**CuBiH4 (Cmmm): choice of pressure for a target density**

Question: which pressure brings the density of CuBiH4 (Cmmm) to 7.601 g/cm³, within 0.030 g/cm³? Method: LDA in SIESTA. Calculations can be run at 0, 1, 2, 3 and 4 GPa and at no other settings.

The first run, at 4 GPa, gives 7.720 g/cm³. A value that is too high calls for a change of setting. It is known that pressure raises the density. This points to 3 GPa. With 3 GPa, the value is 7.616 g/cm³. This lies close enough to the target of 7.601 g/cm³. The search stops after two runs.